Choosing the biaxial strain in the (0001) plane to tune the minimum direct gap of Y2CdP2Br2 (R3m)

Using VASP and r2SCAN, we sought the biaxial strain in the (0001) plane at which the minimum direct gap of Y2CdP2Br2 (R3m) comes to 0.854 eV, with a tolerance of 0.004 eV. No setting other than -1.5, -0.75, 0, +0.75 and +1.5 % can be run.

A first calculation at -0.75 % yields 0.813 eV. This falls short of the target, but a single run cannot show the direction. At +0.75 %, the second run yields 0.854 eV. With 0.854 eV at +0.75 %, the target of 0.854 eV is met after two runs.